We have 12 crystals that contain copper. We want one with a volume per atom of 19.6 Å³, give or take 0.5 Å³. Each candidate is calculated separately with r2SCAN in VASP.

Each candidate has a known mean atomic mass. The following table lists them.

```
candidate           mean atomic mass (u)
CuAu (R-3m)                          130
CuAu (P4/mmm)                        130
CuF (CsCl type)                       41
CuF (wurtzite)                        41
CuI (rock salt)                       95
NbCu (rock salt)                      78
CuSb (rock salt)                      93
CuCl (zinc blende)                    49
CuO (CsCl type)                       40
CuO (P4/nmm)                          40
Cu2ZnSnSe4 (I-4)                      78
InCu2 (P6_3/mmc)                      81
```

Here is a useful pattern from earlier results. Among crystals that contain copper, the volume per atom is mostly larger when the mean atomic mass is higher. This guides the search.

Let us begin with Cu2ZnSnSe4. Its volume per atom is 23.1 Å³. This result is too high. So we pick a crystal with a lower mean atomic mass. We choose CuCl, whose mean atomic mass is 49 u. It gives 19.2 Å³. That is a match. The crystal meets the target of 19.6 Å³, and the search ends after two runs.